### Searching films that contain tantalum for a wanted band gap

We looked for a crystal with a band gap of 5.4 eV, give or take 0.1 eV, among 8 films that contain tantalum. Candidates were calculated one by one with HSE06 in the unnamed code. The mean nearest-neighbour distance of every candidate is already known from earlier calculations:

| candidate | crystal structure | film | mean nearest-neighbour distance (Å) |
|---|---|---|---|
| YTaO4(110) | C2/c | 9.5 Å | 1.95 |
| SrTa2O6(11-20) | P-31m | 7.9 Å | 1.97 |
| ScZrTaO6(100) | P4_2nm | 9.6 Å | 1.95 |
| ScTaO4(110) | P2/c | 3.7 Å | 1.94 |
| TaGaO4(001) | P2/c | 9.9 Å | 1.89 |
| TaZn2N3(100) | Cmc2_1 | 9.7 Å | 1.93 |
| ScHfTaO6(100) | P4_2nm | 7.2 Å | 1.95 |
| LaTaO4(110) | Cmc2_1 | 7.6 Å | 1.98 |

The choice is guided by earlier results for films that contain tantalum, where the band gap is mostly larger when the mean nearest-neighbour distance is larger.

1. Starting with TaGaO4(001), we get 4.6 eV.
2. The result is below the target, so the next candidate should have a larger mean nearest-neighbour distance. TaZn2N3(100), with 1.93 Å, comes out at 3.5 eV.
3. Against the rule of thumb, TaZn2N3(100) moved the result away from the target. The mean nearest-neighbour distance clearly isn't the whole story, so the search goes on. Since that is too low, we pick LaTaO4(110), whose mean nearest-neighbour distance is larger at 1.98 Å. Its result is 5.4 eV.

That fits, so the search stops with this crystal.